## Finding the biaxial strain in the plane normal to [001] that gives Ti (hcp) the wanted volume per atom

At which biaxial strain in the plane normal to [001] does the volume per atom of Ti (hcp) come to 17.49 Å³, within 0.06 Å³? Calculations with PBEsol in the unnamed code answer this. You may choose from -2.2, -0.32, 0 and +4.06 %, and no other settings are possible.

The first run, at 0 %, gives 16.73 Å³.

So far the result is too low, and it is known that stretching a crystal usually gives it more volume. The search therefore continues with +4.06 % and obtains 17.53 Å³. That is close enough to 17.49 Å³ to lie within the tolerance, so the search stops after two runs.